### Sr2Tl2CuO6 (Cmce): finding the strain along [010] under uniaxial stress that gives a chosen volume per atom

The question is which strain along [010] under uniaxial stress gives Sr2Tl2CuO6 (Cmce) a volume per atom of 15.062 Å³, to within 0.005 Å³. I answered it with MACE-MPA-0 calculations in MACE 0.3.16. Runs are only available at -2.4, -1.6, -0.8 and 0 %.

I started at 0 % and got 15.107 Å³.

The value is too high, and since stretching a crystal usually gives it more volume, the next run uses -0.8 %. It gives 15.065 Å³.

That meets the target of 15.062 Å³ within the tolerance, so no further runs are needed.